The aim here is to find the biaxial strain in the (010) plane at which BaSrSi4 (P2/m) has a mean nearest-neighbour distance of 2.6402 Å, give or take 0.0020 Å. Each run uses LDA in SIESTA 5.4.2. Runs can be done only at -0.75, 0, +0.75 and +1.5 %, and at no other settings.

First up is 0 %, giving 2.6464 Å. So far the result is too high, and stretching a crystal usually moves its atoms apart. That points to −0.75 %, and the run there gives 2.6357 Å. This one has no exact answer. −0.75 % and 0 % sit next to each other and their results enclose 2.6402 Å, but both are outside the tolerance. −0.75 % gives the closest value, 2.6357 Å. Drawing a straight line between the two results, the target would be reached at around −0.43 %.